We look among 12 films that contain tantalum for one with a density of states near the Fermi level of 0.313 states/eV per atom, within 0.020 states/eV per atom. The candidates are calculated one after the other with LDA, using SIESTA 5.4.2.

Previous calculations provide the mean nearest-neighbour distance of each candidate, and the table below gathers them together.

```
candidate	crystal structure	film	mean nearest-neighbour distance (Å)
Ta7V2B6(100)	–	9 Å, V at the surface	2.134
Ta2Nb3Mo4(10-10)	–	12 Å, Ta at the surface	2.650
TaC(001)	rock salt	9.0 Å	2.115
Ta7Mo2B6(100)	–	9 Å, Mo at the surface	2.150
Ta2Cr3Mo5(010)	–	11 Å, Ta at the surface	2.568
Ta2NbN3(10-10)	–	9 Å, N at the surface	2.027
Hf3TaPd3Si2(001)	–	11 Å, Ta at the surface	2.546
Ta2NbPN2(10-10)	–	9 Å, P at the surface	2.148
TaW2(001)	Fmmm	13.5 Å	2.693
Ta2Nb3B5(001)	–	8 Å, Ta at the surface	2.061
TaNbMo2(010)	–	9 Å, Nb at the surface	2.700
Ta2VCN2(010)	Amm2	8.9 Å	1.945
```

Earlier results for films that contain tantalum show that those with a larger mean nearest-neighbour distance mostly have a higher density of states near the Fermi level. This guides the choice of the next candidate.

For the first candidate, Ta2Nb3B5(001), the density of states near the Fermi level comes out at 0.252 states/eV per atom. The result is below the target. We therefore move to a larger mean nearest-neighbour distance and take Ta2NbPN2(10-10) (2.148 Å), which gives 0.498 states/eV per atom. Assuming a straight line through the last two results gives an estimated mean nearest-neighbour distance of 2.083 Å. Of the candidates still open, TaC(001), with 2.115 Å, is closest. It gives 0.304 states/eV per atom. This crystal is therefore the one we were looking for, and no further candidates need checking.